# Reaching a chosen volume per atom in NiAs (NiAs type) by adjusting the pressure

At which pressure does NiAs (NiAs type) attain a volume per atom of 13.526 Å³, within 0.070 Å³? MACE-MPA-0 calculations in MACE address this. We considered exclusively the values 0, 5, 10 and 15 GPa.

Starting from 0 GPa, the result is 14.619 Å³. The value so far is too high. Since pressure lowers the volume per atom, the next run uses 5 GPa and gives 14.122 Å³. Following a straight line through the latest pair of runs points to roughly 11.0 GPa. The calculation at 10 GPa returns 13.693 Å³. Further along, at 15 GPa, the result is 13.319 Å³. No setting meets the tolerance. The target of 13.526 Å³ lies between the results for the neighbouring settings 10 GPa and 15 GPa, yet neither is close enough. The closest is 10 GPa, with 13.693 Å³. A straight line between the two results reaches the target at about 12.2 GPa.